The aim is to find the pressure at which Sc2AlInO6 (R3) has a lattice parameter c of 13.8770 Å within 0.0090 Å, using r2SCAN calculations in the unnamed code. Runs are available only at 0, 2, 4 and 6 GPa.

We begin at 0 GPa and obtain 14.0016 Å. Because pressure usually shortens the lattice parameters, a value that is too high calls for a move toward 2 GPa. That run gives 13.9375 Å. From the last two runs, a straight line places the target at roughly 3.9 GPa, so the nearest available setting, 4 GPa, is run next and gives 13.8747 Å. This is within the tolerance, and the search ends.